Goal: a mean nearest-neighbour distance of 2.663 Å for Cd4TeSe2S (P3m1), within 0.001 Å, by tuning the biaxial strain in the (0001) plane. Calculations: PET-OMat-S in UPET. The settings open to me are -1, -0.5, 0, +0.5 and +1 %, and nothing else.

Run 1 at 0 %: 2.668 Å.

So far the result is too high. I know that stretching a crystal usually moves its atoms apart, so the next setting to try was -0.5 %. It gave 2.664 Å. Close enough to 2.663 Å. Search done.